### Search over pressure for a chosen mean nearest-neighbour distance of K2PbClF6 (Fm-3m)

The task is to find the pressure at which the mean nearest-neighbour distance of K2PbClF6 (Fm-3m) reaches 2.3725 Å, within 0.0020 Å. Each run is a PET-OMAD-S calculation in UPET 0.3.1. Only the settings 0, 0.5, 1 and 2 GPa are supported for runs.

Starting at 0 GPa, the run returns 2.4062 Å. It is known that pressure usually brings the atoms closer together. As the value so far is too high, 1 GPa is the appropriate next setting. It yields 2.3874 Å. From the last two runs, a linear estimate places the target at about 1.79 GPa. At 2 GPa, the nearest setting available, the result is 2.3730 Å. That lies within the tolerance, which ends the search.